The question is which of 12 crystals that contain selenium has an effective electron mass of 0.08 mₑ, within 0.02 mₑ. The effective electron mass is calculated one candidate at a time with optB88-vdW in CP2K. The atomic positions and cell shapes were taken from a prior PBE+D3(BJ) relaxation. Earlier calculations provide one band gap per candidate. The table lists these values.

| candidate | structure | band gap (eV) |
|---|---|---|
| GaInSe2 | P6_3mc | 0.33 |
| In3Se2S | Cm | 0.36 |
| Sn3SeS5 | P3m1 | 0.74 |
| Hf3Se2S4 | P-3m1 | 0.63 |
| W2TeSe3 | P2_1/m | 0.71 |
| WMoTe2Se2 | P3m1 | 0.66 |
| Bi2SeO5 | Aem2 | 2.75 |
| ScSbTeSe2 | R3m | 0.55 |
| Hf3TeSe2S3 | P31m | 0.40 |
| W2Te3Se | P-6m2 | 0.40 |
| Mo4Se7S | P3m1 | 0.58 |
| Hf2Se3S | P3m1 | 0.39 |

Within crystals that contain selenium, the band gaps and effective electron masses from earlier results mostly rise together. A larger band gap thus points to a larger effective electron mass. This guides which candidate is tried next. Candidate one is Hf3Se2S4. Its calculated effective electron mass is 0.55 mₑ. The value is above the target. The next candidate needs a smaller band gap. GaInSe2 has 0.33 eV and gives 0.07 mₑ. This crystal meets the requirement. The search ends after two runs.